Using UPET 0.3.1 with PET-MAD-S 1.6, we search for the biaxial strain in the (001) plane at which K4SnS4 (P-43m) has a strain normal to the plane of -0.747 %, to within 0.080 %. Runs can be done at -1.5, -0.75, +0.75 and +1.5 %, but not at any setting in between or beyond.

The search begins at -0.75 %, with a result of 0.364 %.

The value we have is too high, and we know that a crystal that is stretched in a plane usually gets thinner across it. That points us to +1.5 %. This run gives -0.751 %.

That is close enough to the target of -0.747 %, so the search ends after two runs.

Interpolation between the runs places exactly -0.747 % at about +1.492 %.